Among 11 crystals that contain ruthenium, one with a density of states near the Fermi level of 0.91 states/eV per atom within 0.03 states/eV per atom is sought. TPSS calculations in VASP treat one candidate at a time. Before these calculations, all structures had been relaxed with r2SCAN. The candidates and their mean atomic masses, known in advance:

| candidate | mean atomic mass (u) |
|---|---|
| RuMoN (P4/nmm) | 70.3 |
| RuPbBi2O6 (Pmm2) | 82.2 |
| TaRu (R-3m) | 141.0 |
| NiCuRu (Imm2) | 74.4 |
| RuBiO3 (R3m) | 71.6 |
| NbRuN (P4/nmm) | 69.3 |
| PtRu2W (Amm2) | 145.3 |
| TaCo3Ru3Mo (P-4m2) | 94.6 |
| TiTaRu2 (P4/mmm) | 107.7 |
| Al6CuRu2 (C2/m) | 47.5 |
| RuMo (P-3m1) | 98.5 |

Within crystals that contain ruthenium, earlier data link a higher mean atomic mass with a higher density of states near the Fermi level in most cases. This guides the choice, and the rule is not applied beyond crystals that contain ruthenium.

Starting with RuMoN, the calculated density of states near the Fermi level is 0.69 states/eV per atom. Too low: the search moves to a higher mean atomic mass, choosing TaCo3Ru3Mo (94.6 u). The result is 0.90 states/eV per atom. This matches the target of 0.91 states/eV per atom within the tolerance, so the crystal is the one looked for.